**Candidates among crystals of space group I-4 for a specified mean nearest-neighbour distance**

This brief looks among 8 crystals of space group I-4 for one with a mean nearest-neighbour distance of 2.1746 Å, with a tolerance of 0.0300 Å. Runs use SevenNet-l3i5 in SevenNet, one candidate at a time.

The table shows the mean atomic mass, which is known for all candidates.

```
candidate   mean atomic mass (u)
AlInCu2Se4                  73.1
Ga2CuAgSe4                  78.3
CdCu2GeTe4                 102.8
GaPO4                       27.4
AlGaAg2S4                   55.1
Zr2HfSnO8                   50.6
ZnHg4Te4Se                 145.7
ScSbO4                      38.5
```

Earlier results for crystals of space group I-4 show that those with a higher mean atomic mass mostly have a larger mean nearest-neighbour distance. I use this to guide the choice.

I start with Ga2CuAgSe4, which gives 2.4803 Å. Above the target, so the next candidate should have a lower mean atomic mass. Zr2HfSnO8, at 50.6 u, gives 2.0425 Å. A straight line through the last two results puts the target at a mean atomic mass of about 59.0 u. Of those left, AlGaAg2S4 comes nearest (55.1 u), and it gives 2.3584 Å. The search closes without a hit. Aiming at 2.1746 Å, I expected the wanted mean atomic mass to fall between 50.6 u and 55.1 u, following the results so far and the search rule. No candidate left untried falls in that range. My closest result was 2.0425 Å, for Zr2HfSnO8.